Biaxial strain in the (0001) plane required for a chosen strain normal to the plane in Sc2GaInN4 (R3m)

The aim is to find the biaxial strain in the (0001) plane at which Sc2GaInN4 (R3m) has a strain normal to the plane of 1.496 % to within 0.300 %, using CHGNet 0.3.0 in the chgnet package. Calculations can only be run at the following settings: -3, -1.5, +1.5 and +3 %.

Starting at +1.5 %, we obtain -1.546 %. A crystal that is stretched in a plane usually gets thinner across it, as is well established. With the value too low, the search moves to -3 % and obtains 2.876 %.

A straight line through the last two runs reaches the target at about -1.6 %. The nearest available setting is -1.5 %, which gives 1.401 %. This is close enough to 1.496 %, and the search ends after three runs.